Which of 15 films with (10-10) faces that contain antimony has a density of states near the Fermi level of 0.66 states/eV per atom within 0.02 states/eV per atom? Candidates calculated in turn with PBE using VASP. Known values of mean nearest-neighbour distance from previous calculations, per candidate:

| candidate | crystal structure | film | mean nearest-neighbour distance (Å) |
|---|---|---|---|
| Pt3SnSb2(10-10) | – | 11 Å, Sn at the surface | 2.738 |
| Cr3GeSb2(10-10) | – | 10 Å, Ge at the surface | 2.623 |
| Cr3Sb2P(10-10) | – | 10 Å, P at the surface | 2.616 |
| TiCuSb(10-10) | P6_3/mmc | 7.8 Å | 2.666 |
| CuAuSb2(10-10) | P-3m1 | 7.5 Å | 2.662 |
| Li2Au2SnSb(10-10) | – | 8 Å, Sb at the surface | 2.767 |
| CrSb(10-10) | – | 10 Å, Sb at the surface | 2.727 |
| In6Sb5P(10-10) | P-3m1 | 7.3 Å | 2.877 |
| PtSb2(10-10) | P-3m1 | 6.9 Å | 2.639 |
| Pt3PbSb2(10-10) | – | 11 Å, Pb at the surface | 2.743 |
| MnSb(10-10) | NiAs type | 10.6 Å | 2.718 |
| NiSb(10-10) | NiAs type | 3.4 Å | 2.559 |
| Cu3Au3Pb2Sb4(10-10) | – | 11 Å, Pb at the surface | 2.699 |
| PtSb(10-10) | NiAs type | 14.6 Å | 2.754 |
| CuAuSnSb(10-10) | – | 8 Å, Sb at the surface | 2.657 |

For films with (10-10) faces that contain antimony, earlier results give a trend: where the mean nearest-neighbour distance is larger, the density of states near the Fermi level is mostly lower. The choice of candidates follows this.

PtSb(10-10) first. Result 0.55 states/eV per atom. To bring the result up, MnSb(10-10) is calculated next, with a smaller mean nearest-neighbour distance of 2.718 Å. It gives 0.56 states/eV per atom. Below target, so smaller mean nearest-neighbour distance next: Cu3Au3Pb2Sb4(10-10), mean nearest-neighbour distance 2.699 Å, gives 0.31 states/eV per atom. Cu3Au3Pb2Sb4(10-10) moved the result away from the target, against the rule of thumb. Mean nearest-neighbour distance does not decide alone. Search continues. To bring the result up, NiSb(10-10) is calculated next, with a smaller mean nearest-neighbour distance of 2.559 Å. It gives 1.17 states/eV per atom. Estimate by straight line: mean nearest-neighbour distance ≈ 2.642 Å. Next PtSb2(10-10) (2.639 Å): 0.67 states/eV per atom. Accepted as the crystal looked for. Total: five runs.